Selecting from crystals that contain germanium by band gap

We calculate the band gap of 9 crystals that contain germanium one after another, with LAK in VASP, until one lands within 0.07 eV of 1.05 eV. The table gives the known mean atomic mass of each candidate.

| candidate | structure | mean atomic mass (u) |
|---|---|---|
| GeO2 | Pa-3 | 34.9 |
| TiGeO4 | Cmmm | 30.7 |
| Si3Ge2Sn | P3m1 | 58.0 |
| Si2Ge3Sn | Cc | 65.5 |
| Ti4TaSiGe6 | P2 | 69.7 |
| Si5Ge3 | Amm2 | 44.8 |
| NbGe | P2_13 | 82.8 |
| Ni2Ru2SiGe | P4mm | 70.0 |
| Si4Ge7Sn3 | R3m | 69.8 |

For crystals that contain germanium, earlier results link a higher mean atomic mass to a smaller band gap in most cases. The search uses this to pick candidates.

The candidate Si2Ge3Sn goes first and gives 0.93 eV.

The result falls short of the target. We move to a lower mean atomic mass and pick Si3Ge2Sn (58.0 u), which gives 0.50 eV.

The result for Si3Ge2Sn moves away from the target, against the rule of thumb, so the mean atomic mass does not decide everything. Since the value is too low, we choose Si5Ge3, whose mean atomic mass is lower at 44.8 u. Its result is 1.08 eV.

This crystal meets the target of 1.05 eV. The search ends after three runs.